# Finding a crystal with a given bulk modulus among crystals that contain bromine

For 13 crystals that contain bromine, the aim was to find one with a bulk modulus of 26.7 GPa, within 1.0 GPa. The bulk modulus was obtained one candidate at a time, with WC in SIESTA.

The table below gives the formation energy for each candidate, as obtained in earlier calculations.

| candidate | formation energy (eV/atom) |
|---|---|
| CsBr (CsCl type) | -2.135 |
| LiAg2Br3 (Cmmm) | -0.847 |
| CsPbBr2Cl (P4/mmm) | -1.583 |
| Sr2AsBr (R-3m) | -1.796 |
| In2BrCl (R-3m) | -0.838 |
| Cs2IBr (Heusler) | -2.024 |
| CsBr (P6_3/mmc) | -2.067 |
| CsBr (rock salt) | -2.134 |
| Tl2BrCl (R-3m) | -1.037 |
| Cs2BrCl (Heusler) | -2.177 |
| SrCaAsBr (P4/mmm) | -1.674 |
| Cs2AuBiBr6 (P4/mmm) | -1.237 |
| SrCaPBr (P4/mmm) | -1.605 |

In the search, use was made of earlier results for crystals that contain bromine, which show that a higher bulk modulus is mostly found together with a higher formation energy.

The first candidate taken was Cs2IBr, and its bulk modulus came out as 15.0 GPa.

Too low a result was obtained, and the next candidate, CsPbBr2Cl, was picked for its higher formation energy of -1.583 eV/atom. Its result is 23.7 GPa.

Too low, so the search moved to a higher formation energy, choosing Cs2AuBiBr6 at -1.237 eV/atom. It gave 26.6 GPa.

With this value the target of 26.7 GPa is reached within the tolerance, and this crystal was taken as the answer after three runs.